Here we search for the biaxial strain in the (0001) plane that gives ZnCdSeS (R3m) an in-plane stress of 0.476 GPa, with a tolerance of 0.100 GPa, by running PBEsol+U calculations in VASP. Runs are available at -1, -0.5, +0.5 and +1 % and at no other settings.

The first run, at +1 %, gives 0.981 GPa.

The result is too high, and more stretching needs more tensile stress. Following that, we choose +0.5 % for the next run and obtain 0.494 GPa.

This result is close enough to the target, so the search stops after two runs.